A screen of films with (11-20) faces for a chosen surface energy

Among 11 films with (11-20) faces, we look for a surface energy of 0.4 J/m², allowing a tolerance of 0.1 J/m². The surface energy is computed with PBEsol in Quantum ESPRESSO, one candidate at a time.

For each candidate, the mean nearest-neighbour distance from earlier calculations is given in the table below.

| candidate | crystal structure | film | mean nearest-neighbour distance (Å) |
|---|---|---|---|
| AlGa2N3(11-20) | P3m1 | 9.5 Å | 1.88 |
| LiTaO3(11-20) | R3c | 7.7 Å | 1.90 |
| AlGaIn2N4(11-20) | R3m | 6.7 Å | 1.94 |
| GaInO3(11-20) | R3c | 5.3 Å | 1.95 |
| AgInTe2(11-20) | R3m | 9.2 Å | 2.74 |
| Al5NiCuPt2(11-20) | P3m1 | 6.1 Å | 2.42 |
| Ca2SbCl(11-20) | P3m1 | 4.6 Å | 2.78 |
| MgO2(11-20) | R-3m | 6.3 Å | 1.65 |
| Ni3Ge2(11-20) | P-6m2 | 7.7 Å | 2.34 |
| PdS(11-20) | NiAs type | 9.0 Å | 2.42 |
| ScZnInO4(11-20) | R3m | 8.5 Å | 1.99 |

For films with (11-20) faces, earlier results indicate that the surface energy is mostly lower when the mean nearest-neighbour distance is larger. The search makes use of this.

For Ni3Ge2(11-20), the first candidate, the surface energy comes out as 1.5 J/m².

The result lies above the target. Moving to a larger mean nearest-neighbour distance, we calculate Ca2SbCl(11-20) (mean nearest-neighbour distance 2.78 Å) and find 0.4 J/m².

For Ca2SbCl(11-20) we obtain 0.4 J/m², which meets the target after two runs.